The share of Sb replaced by P is sought at which AlSb (zinc blende) has an effective hole mass of 0.18 mₑ within 0.01 mₑ. Each run is a PBEsol calculation in GPAW. The choice of setting is restricted to 0, 25, 50, 75 and 100 %.

First run: 50 %, with 0.24 mₑ. This is too high, and one run does not show which way to go, so a second run follows at 25 %. It gives 0.20 mₑ.

Moving further in the same direction, a run at 0 % gives 0.18 mₑ. This meets the target within the tolerance, and no further runs are needed.